The question here is what thickness of a film with (10-10) faces brings the mean nearest-neighbour distance of BP (wurtzite) to 1.8997 Å, within 0.0010 Å. Runs with PBEsol in GPAW 26.7.0 are used to find it. The settings covered by the runs are 8.3, 11, 13.8 and 16.5 Å. No other settings can be checked with this data.

The first setting tried is 13.8 Å, and the result is 1.9207 Å. The value is above the target, and a single run does not show the direction to take. A second run at 16.5 Å gives 1.9261 Å.

Going in that direction made the result worse, so the run at 8.3 Å, on the other side, comes next and gives 1.8995 Å. This is within the tolerance, and the search ends after three runs.